Our aim was to tune the share of Si replaced by Sn until the volume per atom of Si3Ge3N8 (R-3m) came within 0.10 Å³ of 11.68 Å³. All runs were done in VASP with PBEsol. The runs were limited to 0, 33.3, 66.7 and 100 %, so no other settings were available to us.

The first run, at 33.3 %, gives 10.02 Å³. This is lower than we want, and we need a second point to see which way to go. At 0 % we get 9.22 Å³. The direction was wrong. On the other side, at 66.7 %, the result is 10.85 Å³. The direction was right but the step too short. At 100 %, further along, the result is 11.72 Å³. That lies within the tolerance of the target, so no more runs are needed.